Using PBE in GPAW 26.7.0, the mean nearest-neighbour distance was computed candidate by candidate to find, among 12 crystals of space group Pmn2_1, one at 1.9197 Å within 0.0300 Å.

For all candidates, the mean atomic mass was available beforehand and is listed below.

```
candidate   mean atomic mass (u)
OsSnSe                     129.3
BaSrF4                      50.2
CoAgSi2                     55.7
Sc2Ru2SiGe                  65.5
MnCoAs2                     65.9
NiPtSi2                     77.5
ZnNiB                       45.0
NiPdB                       58.6
CoSbS                       70.9
CoAuGe2                    100.3
FeCoN                       42.9
Ag8SnSe6                    97.0
```

The selection relied on a trend observed earlier for crystals of space group Pmn2_1: where the mean atomic mass was higher, the mean nearest-neighbour distance was mostly larger as well. For NiPtSi2, calculated first, the mean nearest-neighbour distance came out as 2.3689 Å. As the result was too high, FeCoN followed, with a lower mean atomic mass of 42.9 u. It gave 1.8842 Å. A linear estimate from the last two results indicated a mean atomic mass of about 45.4 u. The nearest remaining candidate, ZnNiB (45.0 u), yielded 2.0846 Å. The interval from 42.9 u to 45.0 u in mean atomic mass was indicated by the results and the search rule as the location of the wanted crystal. No untried candidate lay within it, so the search was closed. The closest computed value was that of FeCoN, 1.8842 Å.